Among 12 crystals of space group R32 that contain oxygen, the aim is to find one with a minimum direct gap of 2.20 eV, within 0.20 eV, by calculating the minimum direct gap with LAK in VASP for one candidate after another. Before these calculations, the structures were relaxed with another method, PBEsol.

The following table gives the known mean atomic mass of each candidate.

```
candidate  mean atomic mass (u)
KLiTa2O6                  50.39
ScAlO3                    23.99
BaAl2SnO6                 40.60
SrSc2TiO6                 32.14
LaSc2InO6                 43.96
SrLa2TiO6                 50.93
Y2ZrPbO6                  57.22
SrTiBi2O6                 64.94
ScInO3                    41.55
Sc2ZrPbO6                 48.43
La2ZrPbO6                 67.22
LaYAl2O6                  37.78
```

Among crystals of space group R32 that contain oxygen, a higher mean atomic mass has mostly gone with a smaller minimum direct gap in earlier results, and this guides the search.

For SrLa2TiO6, the first candidate, the result is 2.47 eV. Since the result is too high, the next candidate has a higher mean atomic mass. This is Y2ZrPbO6, at 57.22 u, and it gives 2.40 eV. The crystal thus meets the target within the tolerance, and the search ended.